Target: film height of HfTeS (single layer) equal to 3.06 Å (tolerance 0.01 Å). Varied: biaxial strain in its plane. Method: r2SCAN, GPAW. Calculations are available only at -1.2, 0, +1.2 and +2.4 %.

Starting value: 3.10 Å at +1.2 %. The result is too high. A second point at +2.4 % is needed to establish the direction. It gives 3.06 Å. That lies within the tolerance, so no further runs are made.